Searching over biaxial strain in the (0001) plane for a target density in GeSb4Te7 (P-3m1)

Our question: at what biaxial strain in the (0001) plane does the density of GeSb4Te7 (P-3m1) reach 6.24 g/cm³, within 0.01 g/cm³? We answer it with rev-vdW-DF2 calculations in Quantum ESPRESSO 7.5. Runs are possible at -2, -1, 0, +1 and +2 %, and at no other setting.

Our starting point is +1 %. There the value is 6.30 g/cm³.

We are too high at the moment. Recall that stretching a crystal usually lowers its density. This points us to +2 %, which gives 6.24 g/cm³.

This is within the tolerance, and the search ends. In total we made two runs.